Here is the question. At which biaxial strain in the plane normal to [001] does the energy above the undeformed crystal of Nb (bcc) reach 21 meV/atom, within 1 meV/atom? We answer it with r2SCAN calculations in the unnamed code. The catch is that runs exist for +0.5, +1, +1.5, +2, +2.5 and +3 % and for nothing in between.

First try: +0.5 %. That gives 1 meV/atom. Right now we are too low. From physics, the energy rises as the crystal is deformed further. So the next run should use +1 %. That run gives 3 meV/atom. The trend is right. We just need more of it, so we run at +1.5 %. That gives 6 meV/atom. The value improved but has not reached the target. So we continue to +2 %, which gives 10 meV/atom. That step went the right way, but not far enough. So we go further, to +2.5 %. It gives 15 meV/atom. We moved toward the target but stopped short. The next run is at +3 %, further on. That gives 20 meV/atom. This is close enough to 21 meV/atom. We are done, after six runs.